We look among 15 crystals that contain beryllium for one whose Debye temperature equals 740.49 K to within 20.00 K. Each candidate in turn receives an r2SCAN calculation in VASP 6.6.1.

For every candidate the mean atomic mass is already known. The table gives it.

```
candidate,structure,mean atomic mass (u)
Mg3Be2Se4S,I-4m2,43.9
Mn3BeSe4,P-43m,61.2
Be2SiSnSb3As,P1,75.6
Be2SiGeAs3P,P1,46.8
Be2SiSnAs4,I-4,58.1
BeSnAs2,I-42d,69.4
Be2SiGeAs2P2,P1,41.3
BeGeAs2,I-42d,57.9
Be2C,antifluorite,10.0
MgBeHg2Te4,P3m1,118.1
HfBeAg2S4,I-42m,66.4
BeS,zinc blende,20.5
BeWO4,F-43m,42.8
Be2SiGeAs4,I-4,52.3
MnBeSe2,P-4m2,55.5
```

The choice of the next candidate follows a trend seen in earlier results for crystals that contain beryllium: a higher mean atomic mass mostly comes with a lower Debye temperature. For Be2SiGeAs2P2, our first candidate, the calculation yields 526.45 K. This result is too low, so we turn to a crystal with a lower mean atomic mass: BeS, whose mean atomic mass is 20.5 u. It gives 730.84 K. This crystal matches the target 740.49 K and ends the search after two runs.